Which of 14 crystals of three elements has a minimum direct gap of 3.3 eV, to within 0.1 eV, is determined by calculating one candidate after another with TASK in GPAW. Prior to these calculations, all structures had been relaxed with PBEsol. The following table gives the known mean atomic mass of each candidate.

| candidate | structure | mean atomic mass (u) |
|---|---|---|
| ZrSiO4 | Cmmm | 30.6 |
| ZrNiSn | half-Heusler | 89.5 |
| MgZnSe2 | R3m | 61.9 |
| AlGa2N3 | Immm | 34.7 |
| LiTaO3 | R3c | 47.2 |
| GePb2Se3 | P3m1 | 120.7 |
| MgZnTe2 | R3m | 86.2 |
| TiPtSi | half-Heusler | 90.3 |
| TiNiGe | half-Heusler | 59.7 |
| CaTiO3 | cubic perovskite | 27.2 |
| Cd2HgS3 | I-4m2 | 86.9 |
| BaSnO3 | cubic perovskite | 60.8 |
| ZnCd3Se4 | P-43m | 89.8 |
| KZnP | P6_3/mmc | 45.2 |

In earlier results for crystals of three elements, the mean atomic mass and the minimum direct gap mostly change in opposite directions. This relation, limited to crystals of three elements, served as a guide in the search.

1. The first candidate is BaSnO3, for which a minimum direct gap of 2.8 eV is obtained.
2. Since the value is too low, the search moves to a lower mean atomic mass. For KZnP, with 45.2 u, 2.6 eV is obtained.
3. The rule of thumb is not followed by KZnP, whose result moved away from the target. Factors other than the mean atomic mass therefore play a role, and the search is continued. As the value falls short of the target, a candidate with a lower mean atomic mass is chosen, namely ZrSiO4 (30.6 u), which yields 2.7 eV.
4. A crystal with a lower mean atomic mass is required because the result lies below the target. CaTiO3, with a mean atomic mass of 27.2 u, is calculated next and gives 3.2 eV.

A value of 3.2 eV is obtained for CaTiO3, which meets the target after four runs.